The surface energy of films that contain molybdenum and the selection of a candidate

The search covered 13 films that contain molybdenum, and the aim was a surface energy of 2.28 J/m², within 0.10 J/m². The surface energy was obtained for each candidate in turn with PET-MAD-S 1.6 in UPET 0.3.1. The table below lists the mean nearest-neighbour distance of the candidates, taken from earlier calculations.

```
candidate        crystal structure    film  mean nearest-neighbour distance (Å)
W2MoN3(010)                     Cm   4.3 Å                                 2.07
Ti3MoSi2C6(100)                 C2   9.7 Å                                 1.90
MoP2(010)                   Cmc2_1   5.6 Å                                 2.29
W3MoSi8(010)                  Cmmm  11.8 Å                                 2.55
WMo3(010)                     Cmmm   6.7 Å                                 2.67
Ta2WMo2(100)                  C2/m  13.1 Å                                 2.66
MoB(110)                  I4_1/amd   4.4 Å                                 2.01
CaMoO4(001)                 I4_1/a   8.5 Å                                 1.87
Ta2Mo(001)                    Fmmm  20.4 Å                                 2.71
MoSiC2(11-20)                  R3m   7.7 Å                                 1.88
NaMoO3F(010)                P2_1/m   7.4 Å                                 1.90
TiAlMoC(11-20)               P-3m1   6.0 Å                                 2.19
Ta2WMo3(010)                  Amm2   9.2 Å                                 2.68
```

In choosing among the candidates, use was made of earlier results for films that contain molybdenum: those with a larger mean nearest-neighbour distance had mostly shown a higher surface energy. The first candidate was TiAlMoC(11-20), whose surface energy came out at 2.56 J/m². As the value was above the target, W2MoN3(010) was calculated next, having a smaller mean nearest-neighbour distance, 2.07 Å. It gave 2.32 J/m². This crystal was therefore the one sought, and the search ended after two runs.